**Matching a target effective hole mass within a set of crystals that contain magnesium**

Among 12 crystals that contain magnesium, one with an effective hole mass of 0.354 mₑ ± 0.080 mₑ is sought. Each candidate is calculated in turn, using PBEsol in the unnamed plane-wave code.

Previously calculated band gaps of the candidates are as follows.

```
candidate,structure,band gap (eV)
Mg2SeS,R-3m,1.9
MgZn3Te2Se2,P3m1,0.4
MgZnHgTe3,C222,0.7
BaMgTi2O6,R3m,2.5
Mg2Si2As3P,C2,1.1
Mg2Cd2TeS3,Pm,1.1
MgZn4Se4S,R3m,1.4
MgCdSi2As4,I-4,1.1
MgZrTa2O8,P2,3.9
MgCdGeSnO6,R3,1.6
MgZn4O5,Cm,1.0
NaMgGaO3,C2/c,2.2
```

For crystals that contain magnesium, earlier results indicate that band gaps and effective hole masses mostly rise together. Candidates are chosen accordingly.

Candidate 1, MgCdGeSnO6: effective hole mass 1.947 mₑ.

Above target. MgZn3Te2Se2, whose band gap is smaller at 0.4 eV, gives 0.268 mₑ.

From a straight line through the last two points, the target corresponds to a band gap of about 0.5 eV. MgZnHgTe3, at 0.7 eV, comes nearest among those left and yields 0.172 mₑ.

The value for MgZnHgTe3 departs from the target, against expectation from band gap. Other factors matter. The search continues. Since the value is below the target, Mg2Si2As3P follows, with its larger band gap of 1.1 eV. It gives 0.249 mₑ.

By a linear estimate from the last two results, the target lies at about 1.6 eV in band gap. Next is MgZn4Se4S (1.4 eV): 0.299 mₑ.

This crystal is the one sought. Search complete.